At which biaxial strain in the (100) plane does the density of Li2AsPS6 (Cm) reach 2.36 g/cm³, within 0.01 g/cm³? Calculations with r2SCAN in GPAW 26.7.0 answer this. Runs could be performed at 0, +1, +2 and +3 % and at no other settings.

A first calculation at +2 % gives 2.32 g/cm³.

The value so far was too low. Since stretching a crystal usually lowers its density, the next run moved to +1 %, which gave 2.36 g/cm³.

Since this is within the tolerance of the target value, the search was complete after two runs.